**Search among crystals of space group P4_2/mmc for a given mean nearest-neighbour distance**

Target for this search: a mean nearest-neighbour distance of 2.25 Å, within 0.02 Å, among 15 crystals of space group P4_2/mmc. The candidates are calculated one by one with PBEsol in the unnamed code. The following table gives the known mean atomic mass of each candidate.

```
candidate,mean atomic mass (u)
BaSrZrHfO6,59.07
PtO,105.54
PtS,113.57
NbPtMo2,119.97
LiPbAs,96.35
AgSnAs,100.50
LiPbP,81.70
NiSe,68.83
SrAgAs,90.14
KEuHfNbO6,55.84
BaSrHfPbO6,70.66
PtSe,137.03
TaW3,183.12
PdO,61.21
PtTe,161.34
```

Previous results for crystals of space group P4_2/mmc point to a common tendency, namely that a higher mean atomic mass mostly accompanies a larger mean nearest-neighbour distance. This informs the choice. The first calculation, for NbPtMo2, yielded 2.58 Å. The result exceeds the target. The next candidate is therefore PdO, whose mean atomic mass is lower at 61.21 u. Its result was 2.02 Å. Drawing a straight line through the previous two results pointed to a mean atomic mass of about 85.34 u. Among those left, LiPbP (81.70 u) was closest. Its result was 2.53 Å. The straight line through the two latest results met the target at a mean atomic mass of about 70.45 u, and BaSrHfPbO6, at 70.66 u, was the nearest candidate left. It gave 2.24 Å. The result matches the target of 2.25 Å, so this is the crystal that was looked for. The search took four runs.